Which biaxial strain in the (010) plane gives Cu5AgSn2 (Pm) the volume per atom we want

The target is a volume per atom of 14.40 Å³ for Cu5AgSn2 (Pm), within 0.03 Å³. I varied the biaxial strain in the (010) plane and calculated each setting with PBEsol in GPAW 26.7.0. Any run would have to use one of -2, -1, 0, +1 and +2 %.

Starting at 0 %, I got 14.64 Å³. The current value is too high. The relevant fact here is that stretching a crystal usually gives it more volume. Following it, the next setting is -1 %. That run gives 14.52 Å³. Drawing a straight line through the last two points puts the target near -2.0 %. The nearest setting I can use is -2 %. It gives 14.39 Å³. This hits the target: -2 % gives 14.39 Å³.